The target was a formation energy of -3.3402 eV/atom, within 0.1000 eV/atom, among 14 crystals of space group R32. Calculations used r2SCAN in the unnamed plane-wave code, one candidate at a time.

The mean nearest-neighbour distance of each candidate was known from earlier calculations and is listed below.

```
candidate,mean nearest-neighbour distance (Å)
SrGeO3,2.0237
TaMo2N3,2.1881
SrSc2ZrO6,2.0464
BaSc2ZrO6,2.0626
SrGeS3,2.5374
LaAl2RuO6,1.9747
ScInO3,2.0974
TiAl2BiO6,1.9465
Pd3Se2,2.5438
Ni5Sn,2.5129
In4Se3S3,2.6360
AlInO3,1.9702
Sr3YSi8,2.6403
SrGeSe3,2.6859
```

The search drew on earlier results for crystals of space group R32, in which a larger mean nearest-neighbour distance mostly coincided with a higher formation energy.

1. For SrSc2ZrO6, the first candidate, the result was -3.5196 eV/atom.
2. The result lay below the target. The next candidate, ScInO3, had a larger mean nearest-neighbour distance (2.0974 Å) and gave -2.8132 eV/atom.
3. From the last two points, a straight line gave about 2.0594 Å for the mean nearest-neighbour distance at the target. BaSc2ZrO6, with 2.0626 Å, was nearest among those left and gave -3.4738 eV/atom.

After three runs, no crystal was found. The results and the search rule placed the mean nearest-neighbour distance of the wanted crystal between 2.0626 Å and 2.0974 Å, and none of the remaining candidates lay in that interval. The nearest value came from BaSc2ZrO6, with -3.4738 eV/atom.